To find the strain along [001] under uniaxial stress that gives Al6CoRh3Ru2 (Pmmm) a mean nearest-neighbour distance of 2.536 Å within 0.002 Å, I ran a series of MACE-MPA-0 calculations with MACE. Only a fixed set of settings could be run, namely -3, -2, -1 and 0 %.

The first run, at -3 %, gave 2.524 Å. It is known that stretching a crystal usually moves its atoms apart. Because the current value was too low, this pointed to -2 % as the next setting, and the run there gave 2.537 Å. This falls within the tolerance, and the search was complete. An interpolation between the runs places the exact value of 2.536 Å at about -2.08 %.